### Finding a crystal with a chosen density among crystals of space group P321

Among 10 crystals of space group P321, I looked for one with a density of 2.561 g/cm³, within 0.300 g/cm³. I calculated the density with MACE-MPA-0 in MACE, one candidate at a time. I already had the mean atomic mass of each candidate. The list follows.

| candidate | mean atomic mass (u) |
|---|---|
| Ta5V5N12 | 60.34 |
| TiNbN2 | 42.20 |
| Ta5Cr5N12 | 60.58 |
| HfSiO4 | 45.10 |
| Ta5NbV2S12 | 74.21 |
| TaNbN2 | 75.47 |
| Si3GeO8 | 23.74 |
| ZrSiO4 | 30.55 |
| Zr3Hf3O2 | 105.14 |
| TiSiO4 | 23.32 |

The choice of candidates follows earlier results for crystals of space group P321: there, those whose mean atomic mass is higher mostly have a density that is higher as well. The first candidate was Ta5V5N12. Its density came out as 9.774 g/cm³. To bring the value down, I turned to a crystal with a lower mean atomic mass. That was Si3GeO8, at 23.74 u, which gave 2.353 g/cm³. This crystal is the one I was looking for, so the search ends here.